The aim is to find which of 11 crystals that contain boron has a shear modulus of 39 GPa, to within 5 GPa. The shear modulus is calculated for one candidate at a time with PET-MAD-S 1.6 in UPET.

Earlier calculations give the following values of formation energy for the candidates.

```
candidate,structure,formation energy (eV/atom)
B2PN,P3m1,-0.3107
Al2InBAs4,R3m,-0.2203
Ti3VB4,Pm,-0.9116
Ga3In2BSb6,P3m1,-0.0191
GaB3P2N2,Amm2,-0.1108
InBSbAs,P3m1,0.1175
GaB3P4,Cm,-0.3357
TaNbB2,P4/mmm,-0.6950
B5As2P3,C2,-0.3263
InBSb2,P-4m2,0.2874
Ga3BP4,P-43m,-0.3779
```

In earlier work on crystals that contain boron, those with a higher formation energy were mostly found to have a lower shear modulus. Candidates are picked with this in mind. The search starts with B2PN, which gives 162 GPa. Since the result is above the target, InBSb2 is chosen next for its higher formation energy of 0.2874 eV/atom. Its result is 30 GPa. Linear estimate from the last two results: formation energy about 0.2466 eV/atom. Closest remaining candidate: InBSbAs, at 0.1175 eV/atom. Result: 39 GPa. This is the crystal that was sought, and the search ends here.